Target: a band gap of 3.411 eV (within 0.009 eV) for LaAlO3 (cubic perovskite). The share of Al replaced by Ga is varied and each setting is calculated with PBE in VASP. The entries for this crystal cover 0, 33.3, 66.7 and 100 % and no other settings.

The search begins at 0 % with a result of 3.490 eV. A value above the target at the end of the range leaves only one direction open. The run with 66.7 % comes next and gives 3.396 eV.

Between 0 % and 66.7 % lies the target. At 33.3 %, the result is 3.439 eV. No available setting meets the target. The neighbouring settings 33.3 % and 66.7 % bracket 3.411 eV, yet both results fall outside the tolerance. Setting 66.7 % comes closest with 3.396 eV, and linear interpolation places the target near 55 %.